# Screening crystals that contain potassium by Debye temperature

This entry follows a search among 12 crystals that contain potassium for a Debye temperature of 145.84 K, to within 8.00 K. Each candidate was calculated in turn with PBEsol in Quantum ESPRESSO.

Previous calculations already provide the volume per atom for all candidates. They are collected in the table.

```
candidate	structure	volume per atom (Å³)
KNaH2	P4/mmm	18.107
RbK3H4	Pm-3m	22.846
KNa3Br4	Pm-3m	28.675
Cs3KF4	Pm-3m	24.777
K4Cl3F	Pm-3m	27.967
KClO3	R3m	16.267
RbK2AuO	P4/mmm	29.412
KNaPdH4	I-4m2	15.654
K2IBr	P4/mmm	38.891
KMnF3	cubic perovskite	14.401
K2IBrO6	R3m	16.950
K3NaH4	Pm-3m	19.952
```

Among crystals that contain potassium, a larger volume per atom has mostly gone with a lower Debye temperature in earlier results, and the search uses this.

First in line is KClO3. Its Debye temperature is 269.00 K. Too high, so we looked for a larger volume per atom. The choice is KNa3Br4, whose volume per atom is 28.675 Å³, and the result is 200.30 K. The last two results, joined by a straight line, suggest a volume per atom of about 38.511 Å³. The nearest candidate still available is K2IBr at 38.891 Å³. It gives 149.26 K. This crystal is the one we were looking for, so the search stops here.